At which pressure does the density of Cu2ZnSnSe4 (I-4) come to 5.53 g/cm³, within 0.01 g/cm³? This was determined from MACE-MPA-0 calculations performed in MACE 0.3.16. Runs are available at 0, 0.5, 1 and 2 GPa and at no other settings.

An initial calculation at 0 GPa returned 5.43 g/cm³. The next setting, 1 GPa, was selected on physical grounds: the value so far was too low, and pressure raises the density. This run gave 5.53 g/cm³. With this value inside the tolerance, the search was concluded.